We searched 9 crystals of space group P6_3/mmc for one with a density of 4.7 g/cm³ (within 0.1 g/cm³). Candidates were calculated one after another with PBEsol in ABINIT.

The mean atomic mass was already known for every candidate and is listed below.

| candidate | mean atomic mass (u) |
|---|---|
| Ti2InC | 55.6 |
| Ti2AlN | 34.2 |
| YAgO2 | 57.2 |
| ScN | 29.5 |
| CsO | 74.5 |
| CaIn2 | 89.9 |
| Si | 28.1 |
| Ti2CS | 35.0 |
| Ti2SnC | 56.6 |

Among crystals of space group P6_3/mmc, a higher mean atomic mass had mostly gone with a higher density in earlier results, and we chose candidates accordingly. We started with CaIn2, which gave 5.7 g/cm³. Too high. The next candidate, CsO, had a lower mean atomic mass of 74.5 u and came out at 5.0 g/cm³. Since the result was too high, we chose YAgO2, with a lower mean atomic mass (57.2 u). Its result was 5.9 g/cm³. Against the rule of thumb, YAgO2 took the result further from the target. The mean atomic mass alone did not decide it, and we continued. Since the result was too high, we chose Ti2CS, with a lower mean atomic mass (35.0 u). Its result was 4.8 g/cm³. This crystal met 4.7 g/cm³, which ended the search after four runs.